Adjusting the biaxial strain in the (0001) plane to reach a target density in Si3Ge2C5 (P3m1)

In this example, the biaxial strain in the (0001) plane is sought at which the density of Si3Ge2C5 (P3m1) reaches 4.51 g/cm³, within 0.02 g/cm³. The question is answered by calculations with PBE in GPAW. The choice of settings is limited, since a run can be set up only at -3, -1.5, 0, +1.5 and +3 %.

A value of 4.28 g/cm³ is found in the first run, which is made at 0 %. The result obtained so far is too low. This can be corrected by using the fact that stretching a crystal usually lowers its density. On that basis −3 % is chosen, giving 4.51 g/cm³. The target is therefore met within the tolerance, and the search ends here after two runs.